The aim here is to find the share of Ta replaced by Nb at which the band gap of Ta2O5 (Cmmm) reaches 4.364 eV, to within 0.030 eV. This was done with calculations using PBE0@PBE in GPAW 26.7.0. The geometries come from an earlier relaxation with PBEsol. Because the available runs cover just 0, 25, 50, 75 and 100 %, the question can only be answered to the resolution of these settings.

A first run was made at 25 %, and the result is 4.467 eV. The value is above the target, but with only one result the direction is unclear, so I tried 50 % next, which gives 4.373 eV. This is close enough to 4.364 eV to meet the tolerance, and so the search ended.